Objective: one of 10 crystals that contain iron with a maximum zone-centre phonon frequency without LO shift of 647 cm⁻¹, to within 20 cm⁻¹. Method: PET-OMat-S in UPET 0.3.1, one candidate per run. The mean atomic mass of each candidate is known beforehand and listed below.

| candidate | mean atomic mass (u) |
|---|---|
| FeRu6Sb (P4/mmm) | 98.0 |
| Fe2Ni3 (P-3m1) | 57.6 |
| FeNi4S8 (R-3m) | 42.1 |
| Ti4FeS8 (F-43m) | 38.8 |
| Ca2TaFeO6 (P4/mmm) | 41.3 |
| Cr5Fe (Cmmm) | 52.6 |
| LiNbFeO4 (Imma) | 31.4 |
| MnFe2Ni12Pt (R-3m) | 66.6 |
| CdFe6Si (R-3m) | 59.4 |
| FePt9 (P-6m2) | 181.2 |

For crystals that contain iron, a lower maximum zone-centre phonon frequency without LO shift is mostly found together with a higher mean atomic mass, according to earlier results. Candidates are chosen accordingly.

The search starts with Cr5Fe: 307 cm⁻¹. The last value lies below the target. Moving to a lower mean atomic mass, LiNbFeO4 (31.4 u) is calculated, and 654 cm⁻¹ is obtained. The crystal therefore matches the target of 647 cm⁻¹ within tolerance, after two runs.